Which of 15 crystals that contain germanium has a volume per atom of 12.11 Å³, within 0.50 Å³? The volume per atom is calculated with MACE-MPA-0 in MACE 0.3.16, one candidate at a time.

The known mean atomic mass of the candidates is as follows.

| candidate | structure | mean atomic mass (u) |
|---|---|---|
| Sc7Ga5Ge6O30 | P1 | 32.9 |
| Zr2Pt2SiGe3 | Pmm2 | 102.3 |
| CoNi3Ge4 | R3 | 65.7 |
| ScNbGe2O8 | I-4 | 34.3 |
| WMoGe4 | Cmme | 95.1 |
| ZnGeO3 | C2/m | 37.2 |
| Ge2As2O | Cmc2_1 | 62.2 |
| VW2SiGe5 | Cm | 90.0 |
| Ge5SnN8 | I-4 | 42.4 |
| TiSiGe | F222 | 49.5 |
| NbGe2 | Pnma | 79.4 |
| SiGeSn2 | Pm | 84.5 |
| Ag2GeS3 | Cmc2_1 | 64.1 |
| ZrTiSi2Ge2 | C2 | 56.8 |
| Si8GeSn2C5 | P3m1 | 37.2 |

In earlier results for crystals that contain germanium, the mean atomic mass and the volume per atom mostly rise together. A higher mean atomic mass thus points to a larger volume per atom. This guides the choice.

We start with TiSiGe. The calculated volume per atom is 15.05 Å³. The value exceeds the target. A lower mean atomic mass is called for. ScNbGe2O8 has 34.3 u and gives 10.40 Å³. From the last two results, a linear estimate gives a mean atomic mass of about 39.9 u. Among the remaining crystals, Ge5SnN8 is nearest, at 42.4 u. The calculation gives 12.41 Å³. This is the crystal that was looked for. The search took three runs.